Searching crystals with the Heusler structure for a chosen mean nearest-neighbour distance

Our task is to find a crystal. It should have a mean nearest-neighbour distance of 2.643 Å, within 0.030 Å. The candidates are 14 crystals with the Heusler structure, and we calculate them one by one with PBEsol in GPAW. The mean atomic mass does not need to be calculated. The table below gives it for every candidate.

```
candidate	mean atomic mass (u)
MnCo2Ge	61.4
MgZn2Hg	88.9
LiIn2Pd	85.8
NiAg2Sn	98.3
MnBe2Co	33.0
KNa2Sb	51.7
InAg2Ge	100.8
LuPd2Sn	126.6
Lu2MgAl	100.3
LiRu2W	98.2
LiTl2Bi	156.2
LiAg2As	74.4
TiCo2Hg	91.6
CrAlFe2	47.7
```

Earlier work on crystals with the Heusler structure gives us a hint. If the mean atomic mass is higher, the mean nearest-neighbour distance is mostly larger as well. We follow this hint when choosing.

First we calculate LiTl2Bi. The result is 3.284 Å.

The value lies above the target. The next candidate should have a lower mean atomic mass. MgZn2Hg has 88.9 u, and it gives 2.834 Å.

A linear estimate from the last two results places the target near a mean atomic mass of 60.3 u. The closest remaining candidate is MnCo2Ge, at 61.4 u, giving 2.454 Å.

A straight line through the last two results puts the target at a mean atomic mass of about 75.1 u. Of the remaining candidates, LiAg2As comes nearest (74.4 u), and it gives 2.766 Å.

This search ends without finding the wanted crystal. The results so far narrow the mean atomic mass down to a range. The search rule narrows it in the same way. That range runs from 61.4 u to 74.4 u. No untried candidate has a mean atomic mass inside it. The closest we came was LiAg2As, at 2.766 Å.